The aim is to identify the pressure for which the lattice parameter b of Si7Ge3 (Imm2) equals 3.8759 Å to within 0.0060 Å. This is addressed by calculations with the unnamed plane-wave code at the PBEsol level. The set of settings for which runs are possible is limited to 0, 2, 4 and 6 GPa.

A first run at 0 GPa gives 3.8910 Å.

It is known that pressure usually shortens the lattice parameters. With the value so far too high, 4 GPa was therefore calculated next, giving 3.8374 Å.

Assuming a linear dependence between the last two points, the target would be reached at about 1.1 GPa. At 2 GPa, the nearest setting available, 3.8629 Å is obtained.

The search was ended without a match. Although 3.8759 Å lies between the results of 0 GPa and 2 GPa, adjacent in the set of available settings, both deviate by more than the tolerance. The nearest value, 3.8629 Å, was obtained with 2 GPa, and interpolation places the target at about 1.1 GPa.